## The volume per atom of crystals that contain caesium: locating a crystal with a wanted value

The task is to find which of 16 crystals that contain caesium has a volume per atom of 33.58 Å³, within 0.80 Å³. For this, the volume per atom of one candidate after another is calculated with r2SCAN, using GPAW. The following table lists the mean atomic mass of each candidate, which is already known.

```
candidate,mean atomic mass (u)
CsF (CsCl type),76
Cs2TiCl6 (Fm-3m),58
CsCaIBr2 (P4/mmm),92
Cs2LiYCl6 (Fm-3m),57
CsLiS (P6_3/mmc),57
Cs3I2Br (I4/mmm),122
CsCdH3 (cubic perovskite),50
Cs3HBr2 (P-6m2),93
CsGaCl3 (Fm-3m),62
Cs2PdBr4 (P4/mmm),99
CsF (P6_3/mmc),76
CsSnIBrCl (P4/mmm),99
Cs2InAuI6 (P4/mmm),134
Cs2PdBr6 (Fm-3m),95
Cs2SnPbBr6 (P4/mmm),107
CsNaSe (P4/nmm),78
```

The choice of candidates can be guided by earlier results for crystals that contain caesium. In those, the volume per atom was mostly larger when the mean atomic mass was higher.

1. The first candidate is Cs2PdBr4, for which a volume per atom of 42.94 Å³ is obtained.
2. The result lies above the target. For this reason CsF (CsCl type) is taken next, as its mean atomic mass is lower (76 u). A value of 23.99 Å³ is obtained.
3. By a linear estimate through the last two points, a mean atomic mass of about 88 u would be needed. Of the candidates not yet calculated, CsCaIBr2 comes nearest, at 92 u, and its result is 40.62 Å³.
4. From the last two results, a straight line suggests a mean atomic mass of about 85 u. The candidate closest to this is CsNaSe, with 78 u, and a value of 33.79 Å³ is found.

CsNaSe meets the target with 33.79 Å³, after four runs.